## Screening crystals that contain ruthenium for a chosen volume per atom

The aim was to find, among 10 crystals that contain ruthenium, one whose volume per atom is 15.2 Å³ to within 0.1 Å³. I used LDA in VASP 6.6.1 and calculated one candidate at a time. The table below gives the known mean atomic mass of every candidate.

| candidate | mean atomic mass (u) |
|---|---|
| TaRu (CsCl type) | 141 |
| Ru2Bi2O7 (Fd-3m) | 67 |
| NbRu3 (Cu3Au type) | 99 |
| NbRu (P4/mmm) | 97 |
| NbRu3 (P-6m2) | 99 |
| ZrRu (CsCl type) | 96 |
| RuAs2 (Pnnm) | 84 |
| Al2Ru (Fddd) | 52 |
| NbRu3C (Pm-3m) | 82 |
| RuP (Pnma) | 66 |

For crystals that contain ruthenium, earlier results indicate that a higher mean atomic mass mostly goes with a larger volume per atom, and I chose the candidates with this in mind.

My first calculation was for NbRu3 (P-6m2). The result is 14.1 Å³. The result lies below the target, so the next candidate was TaRu, with a higher mean atomic mass of 141 u. Its result is 15.2 Å³. This crystal meets the target of 15.2 Å³, and I ended the search here.